The aim is to locate the biaxial strain in its plane for which Al2SeS (single layer) has a mean nearest-neighbour distance of 2.3906 Å, accurate to 0.0020 Å, and MACE 0.3.16 calculations at the MACE-MPA-0 level serve this purpose. Only the settings -2, -1, 0, +1 and +2 % are accessible to the calculations, which restricts the comparison to these points.

The search begins at 0 %, where the result is 2.4007 Å.

The result so far was too high, and since stretching a crystal usually moves its atoms apart, the next run used -1 %, which gave 2.3908 Å.

This lies within the tolerance, and the search ended there.